For GdYO2 (R3m), the biaxial strain in the (0001) plane is varied until the density reaches 6.156 g/cm³, within 0.020 g/cm³. Each value comes from PBE in VASP. Runs are only possible at the settings -2, -1, 0, +1 and +2 %.

Starting at 0 %, the result is 6.069 g/cm³.

The value so far is too low. Since stretching a crystal usually lowers its density, the next setting is -2 %, which gives 6.221 g/cm³.

A straight line through the two latest runs hits the target near -1.1 %, so the next run is at -1 %. It gives 6.144 g/cm³.

The search ends at -1 % with 6.144 g/cm³, matching 6.156 g/cm³, after three runs.